We want the volume per atom of YB2 (P6/mmm) to come to 12.389 Å³, within 0.040 Å³, by changing the biaxial strain in the (0001) plane. Calculations with PBE in VASP show when it does. Keep in mind that runs can be done at -2, -1, 0, +1 and +2 % and nowhere in between.

Start with 0 %: the result is 12.086 Å³. The value is too low. Since stretching a crystal usually gives it more volume, the next setting to try is +2 %, which gives 12.470 Å³. The target lies between the results at 0 % and +2 %, so we try +1 %, which lies between them. It gives 12.276 Å³. Neither +1 % nor +2 % lands within the tolerance, although their results lie on either side of 12.389 Å³. Of the two, +2 % comes closest, with 12.470 Å³. Linear interpolation suggests the target would be met at about +1.6 %.

All runs described so far are collected in the following table in the order of calculation.

| strain (%) | volume per atom (Å³) |
|---|---|
| 0 | 12.086 |
| 2 | 12.470 |
| 1 | 12.276 |